I want to find, among 11 crystals of space group Im-3, one with a formation energy of −0.4046 eV/atom within 0.0200 eV/atom. Each candidate is calculated separately with PBE in VASP. The table below shows the volume per atom for every candidate, taken from earlier calculations.

<table>
<tr><th>candidate</th><th>volume per atom (Å³)</th></tr>
<tr><td>BaMn4Sb12</td><td>24.3</td></tr>
<tr><td>NdCo4P12</td><td>14.0</td></tr>
<tr><td>PrFe4Sb12</td><td>22.8</td></tr>
<tr><td>CaV4Sb12</td><td>26.3</td></tr>
<tr><td>NiSb3</td><td>24.7</td></tr>
<tr><td>LaRu4P12</td><td>15.7</td></tr>
<tr><td>RhSb3</td><td>25.7</td></tr>
<tr><td>LaFe4As12</td><td>17.2</td></tr>
<tr><td>TbFe4P12</td><td>13.9</td></tr>
<tr><td>HoCo4Sn12</td><td>23.1</td></tr>
<tr><td>Y12Fe6Pb</td><td>24.6</td></tr>
</table>

I choose using a trend from earlier results for crystals of space group Im-3: where the volume per atom is larger, the formation energy is mostly higher as well. My first choice is NiSb3, which gives −0.1431 eV/atom. The value is too high, so the next candidate is LaFe4As12, with a smaller volume per atom of 17.2 Å³. It yields −0.4055 eV/atom. This is the crystal I was looking for, found after two runs.